We search 10 crystals of space group P6/mmm for a density of 12.3 g/cm³, allowing 0.2 g/cm³. The candidates are calculated one after another with PET-MAD-S 1.6, using UPET. The following table gives the known mean atomic mass for each candidate.

```json
[
  {"candidate": "MoGe", "mean atomic mass (u)": 84.29},
  {"candidate": "Li2Ag", "mean atomic mass (u)": 40.58},
  {"candidate": "WS3", "mean atomic mass (u)": 70.00},
  {"candidate": "Li2Pt", "mean atomic mass (u)": 69.65},
  {"candidate": "Nb4Al3", "mean atomic mass (u)": 64.65},
  {"candidate": "Hg", "mean atomic mass (u)": 200.59},
  {"candidate": "LaGa2", "mean atomic mass (u)": 92.79},
  {"candidate": "LaZn5", "mean atomic mass (u)": 77.63},
  {"candidate": "BaSi2", "mean atomic mass (u)": 64.50},
  {"candidate": "SiSb", "mean atomic mass (u)": 74.92}
]
```

For crystals of space group P6/mmm, earlier results show that mean atomic mass and density mostly rise together: a higher mean atomic mass usually means a higher density. The choice follows from this. Our first choice is Li2Ag, and its density is 4.2 g/cm³. The value falls short of the target, which points to a crystal with a higher mean atomic mass. Hg has 200.59 u, and its calculation gives 12.2 g/cm³. This crystal meets the target of 12.3 g/cm³ within the tolerance, so it is the one we wanted.